Finding the right elastic constant C13 among crystals that contain germanium

The task: among 11 crystals that contain germanium, find one whose elastic constant C13 is 116 GPa, within 5 GPa. We run SevenNet-l3i5+D3(BJ) in SevenNet for one crystal at a time.

We already know the mean nearest-neighbour distance of each candidate from earlier calculations:

| candidate | mean nearest-neighbour distance (Å) |
|---|---|
| Mg2GeO4 (P-3m1) | 1.859 |
| Ge2SeS3 (P3m1) | 2.439 |
| Ti2SiGeO8 (I-4m2) | 1.740 |
| SiGeSn2O8 (I-4) | 1.793 |
| HfGe5N8 (R-3m) | 1.945 |
| MgGeO3 (P4mm) | 1.866 |
| Hf2NiPtGe2 (P-4m2) | 2.546 |
| SiGeS4 (P-4m2) | 2.198 |
| ZrHfSiGeO8 (I-4m2) | 1.769 |
| Li8GeO6 (R-3) | 1.910 |
| CdAg2GeSe4 (I-42m) | 2.490 |

Among crystals that contain germanium, a larger mean nearest-neighbour distance mostly goes with a lower elastic constant C13, according to earlier results. That helps us pick the next candidate.

We begin with HfGe5N8 and get 103 GPa. The result is too low. We move to a smaller mean nearest-neighbour distance and take MgGeO3 (1.866 Å). It gives 43 GPa. This is further from the target than before, even though MgGeO3 was chosen by the rule of thumb. Clearly the mean nearest-neighbour distance is not the only thing that matters. We keep going. We are below the target. So we look for a smaller mean nearest-neighbour distance. Ti2SiGeO8, at 1.740 Å, gives 178 GPa. The linear estimate from the last two results is a mean nearest-neighbour distance of about 1.798 Å. SiGeSn2O8, at 1.793 Å, is the nearest one left. Its result is 118 GPa. This is the crystal we were looking for.